At which pressure does the lattice parameter a of HfSnO4 (P-4m2) reach 3.5192 Å, within 0.0020 Å? This is answered here by calculations with PBEsol in GPAW 26.7.0. The data set covers the settings 0, 3, 6, 9 and 12 GPa and no others.

The first run, at 6 GPa, gives 3.5363 Å. The value so far is too high. Since pressure usually shortens the lattice parameters, the next setting to try is 12 GPa, which gives 3.5120 Å. From the last two runs, a linear estimate places the target at roughly 10.2 GPa. The next run is at 9 GPa, the closest available setting, and yields 3.5239 Å. Here the target falls in a gap. The results for the neighbouring settings 9 GPa and 12 GPa lie on either side of 3.5192 Å, and neither is within the tolerance. The nearest is 9 GPa, which gives 3.5239 Å. A linear estimate between the two places the target at roughly 10.2 GPa.